Among 13 crystals that contain bismuth, the aim is to find one with a minimum direct gap of 2.145 eV, within 0.100 eV. The minimum direct gap is calculated with r2SCAN in the unnamed code, one candidate at a time. The atomic positions and cell shapes had been optimised with PBEsol in advance.

For each candidate the mean atomic mass is known in advance, as listed below.

```
candidate   structure  mean atomic mass (u)
K2BiSbTe4        C2/m                114.92
AlBiO3            R3c                 56.79
InBiS3            R3c                 84.00
Bi2SeO2        I4/mmm                105.79
AlBiS3            R3c                 66.43
Bi2Sb2Te5S         Cm                133.15
GaBiS3            R3c                 74.98
BaMn2Bi2       I4/mmm                133.03
LaAl2BiO6      P4/nbm                 49.78
Tl2BiSbTe4       C2/m                156.24
GaCu2BiSe4        I-4                 90.21
Na2BiSbTe4       C2/m                110.89
In2Ag3BiO6       C2/m                 71.52
```

For crystals that contain bismuth, the minimum direct gap has mostly decreased as the mean atomic mass increased in earlier results. The choice of the next candidate follows this pattern.

The first candidate is K2BiSbTe4. Its minimum direct gap comes out as 1.640 eV.

The value falls short of the target, so the search moves to a lower mean atomic mass. The next candidate, GaCu2BiSe4, has 90.21 u. It yields 1.282 eV.

The result for GaCu2BiSe4 moved away from the target, against the rule of thumb. The mean atomic mass is therefore not all that counts. The search goes on. Since the result is too low, a candidate with a lower mean atomic mass is chosen. AlBiO3 has a mean atomic mass of 56.79 u and gives 3.469 eV.

Drawing a straight line through the two latest results gives a mean atomic mass of roughly 77.02 u. Among those left, GaBiS3 lies nearest, at 74.98 u. It yields 1.177 eV.

Fitting a straight line through the last two results points to a mean atomic mass of about 67.30 u. AlBiS3 is the closest candidate left, at 66.43 u, and gives 2.160 eV.

This crystal meets the target of 2.145 eV within the tolerance. Five runs were needed in total.